This search looks for the share of Sn replaced by C that gives Ge3Sn (P3m1) a volume per atom of 18.021 Å³. The tolerance is 0.400 Å³. Each run uses PBEsol in GPAW. Settings are fixed in advance. They are 0, 33.3, 50, 83.3 and 100 %, and runs are possible at these only.

A first calculation at 33.3 % gives 22.272 Å³. The value is above the target. One run does not show which way to go. So a second run is made at 0 %, giving 25.700 Å³. A straight line through the last two runs reaches the target at about 75 %. The nearest available setting is 83.3 %. It gives 18.289 Å³. This is within the tolerance. The search ends.